Among 9 crystals that contain aluminium, one with an effective electron mass of 0.213 mₑ, within 0.010 mₑ, is sought. The effective electron mass is calculated for one candidate at a time at the PBEsol level with GPAW. The crystal structures were not relaxed in these calculations but taken from a prior relaxation with PBE. Below, the candidates are given with the band gap known from earlier calculations.

| candidate | structure | band gap (eV) |
|---|---|---|
| AlGa2InS6 | Cm | 1.022 |
| La2ScAlO6 | P4/mmm | 2.912 |
| LiAlS2 | P3m1 | 1.400 |
| AlGa4P5 | I-4 | 1.556 |
| AlInCu2S4 | P-3m1 | 1.310 |
| AlIn3O6 | Cm | 1.244 |
| BaScAlB2O7 | R3 | 4.531 |
| ScAlO3 | R3m | 3.921 |
| ScAl2Ga2N5 | P-1 | 2.087 |

For crystals that contain aluminium, it is known from earlier results that the effective electron mass is mostly larger where the band gap is larger. This relation is applied when candidates are chosen.

The first candidate, BaScAlB2O7, yields an effective electron mass of 0.569 mₑ.

The result lies above the target, and the next candidate is therefore ScAlO3, whose band gap is smaller at 3.921 eV. A value of 1.536 mₑ is obtained.

Contrary to expectation, the result for ScAlO3 departs further from the target. The band gap thus provides only a partial guide, and the search goes on. A smaller band gap is sought next because the value is too high, and AlGa2InS6, with a band gap of 1.022 eV, gives 0.155 mₑ.

A straight line through the last two results places the target at a band gap of about 1.144 eV. Of the remaining candidates, AlIn3O6 (1.244 eV) lies closest and gives 0.214 mₑ.

This result is within the tolerance, so this crystal was identified as the one sought.